This brief looks among 9 crystals of space group I-4 for one with an effective electron mass of 0.29 mₑ, with a tolerance of 0.02 mₑ. Runs use mBJ in VASP, one candidate at a time. The geometries come from an earlier relaxation with r2SCAN. Earlier calculations supply the following band gaps for the candidates.

```
candidate   band gap (eV)
Ga2CdSe4             2.55
CdCuAgSiS4           1.71
Mg2GeSnAs4           1.44
InTlTeS4             1.50
SiGeO4               7.68
MgAg2GeSe4           1.54
BeCdGe2As4           0.94
AlInAg2Te4           1.39
Ga2CdS4              3.53
```

Among crystals of space group I-4, a larger band gap has mostly gone with a larger effective electron mass in earlier results. This guides which candidate I try next.

The first candidate is SiGeO4, and its effective electron mass comes out as 0.72 mₑ. The result is above the target. Next is Ga2CdS4, whose band gap is smaller at 3.53 eV. It gives 0.30 mₑ. It matches the target of 0.29 mₑ, and I stop after two runs.